### Strain along [0001] under uniaxial stress as a control on the transverse strain of AlFe2BiO6 (R3)

Using PBEsol in VASP 6.6.1, we look for the strain along [0001] under uniaxial stress that brings the transverse strain of AlFe2BiO6 (R3) to 0.4 %, within 0.1 %. The answer has to come from a fixed set of settings, because runs are possible only at -3, -1.5, +1.5 and +3 %.

We start with +3 % and obtain -0.8 %. The value so far is too low. Since a crystal that is stretched in one direction usually shrinks across it, we move to +1.5 %, which gives -0.4 %.

If we draw a straight line through the last two results, it hits the target near -1.5 %. At -1.5 %, the nearest setting, we obtain 0.4 %. That value lies close enough to the target, 0.4 %, and we stop after three runs.